Selection from crystals of three elements by band gap

Among 12 crystals of three elements, a crystal with a band gap of 1.47 eV, within 0.20 eV, is sought. Each candidate is calculated in turn with r2SCAN using VASP. The geometries used here had been relaxed with PBEsol.

Each candidate is listed below with its mean atomic mass, which is already known.

| candidate | structure | mean atomic mass (u) |
|---|---|---|
| LuBO3 | R-3c | 46.76 |
| La3InC | Pm-3m | 108.71 |
| Zr2NiAg | P4/mmm | 87.25 |
| Ga4InP5 | R3m | 54.86 |
| CaPb3Se4 | Pm-3m | 122.20 |
| LaY3O6 | P3m1 | 50.16 |
| AgSbO3 | R-3 | 55.53 |
| ZrTiO4 | I-4m2 | 33.85 |
| Mn3Fe3Pb2 | P-6m2 | 93.34 |
| V3Te2Se | P-6m2 | 81.17 |
| FeCoPd | P3m1 | 73.73 |
| W3MoO12 | P4mm | 52.47 |

In earlier results for crystals of three elements, the band gap is mostly smaller when the mean atomic mass is higher. This relation is used to select the next candidate.

The first candidate is V3Te2Se, with a calculated band gap of 0.00 eV. Too low. Moving to a lower mean atomic mass, the next candidate is AgSbO3 (55.53 u), with a result of 0.36 eV. The value lies below the target, so ZrTiO4, whose mean atomic mass is lower at 33.85 u, is calculated next. It gives 2.62 eV. Linear estimation from the last two results places the target near a mean atomic mass of 44.88 u. The closest remaining candidate is LuBO3, at 46.76 u, which gives 5.78 eV. For LuBO3, the result departed from the target, in contrast to the expected trend. This shows that the mean atomic mass alone does not decide the result. The search continues. With the result too high, the search turns to a higher mean atomic mass. Ga4InP5, with 54.86 u, gives 1.54 eV. The result agrees with the target of 1.47 eV within the tolerance. The search ends with this crystal.